## Finding a crystal with a chosen band gap among crystals that contain nitrogen

Goal: a band gap of 2.4 eV, within 0.1 eV, among 13 crystals that contain nitrogen. Method: LDA in Quantum ESPRESSO, applied to one candidate after another. Before these calculations, all structures had been relaxed with PBE.

We already know the mean atomic mass of every candidate. It is listed below:

| candidate | structure | mean atomic mass (u) |
|---|---|---|
| TiNb2N3 | P2/m | 45.9 |
| ZrHfNbN3 | Imm2 | 67.4 |
| YScIn2N4 | P-1 | 52.4 |
| VN | NiAs type | 32.5 |
| YSc4Al4InN10 | P-1 | 31.6 |
| ReMoN2O2 | Pc | 57.0 |
| AlB5N6 | P3m1 | 13.8 |
| ZrSi2GeSn2N8 | Pm | 40.7 |
| Si2GeN4 | R3m | 26.4 |
| Si3Ge3N8 | P-6 | 29.6 |
| Mo2N | R-3m | 68.6 |
| B3Sb2N | P3m1 | 48.3 |
| Hf5SiN8 | I-4 | 73.8 |

For crystals that contain nitrogen, mean atomic mass and band gap tend to move in opposite directions. A higher mean atomic mass mostly means a smaller band gap. This trend steers the search. We calculate ReMoN2O2 first. Its band gap is 0.0 eV. Below the target, so we move to a lower mean atomic mass. AlB5N6 (13.8 u) yields 3.2 eV. Drawing a straight line through the last two results gives about 24.6 u for the mean atomic mass. Of those left, Si2GeN4 (26.4 u) is nearest: 2.4 eV. So Si2GeN4 is the answer: it gives 2.4 eV. The search used three runs.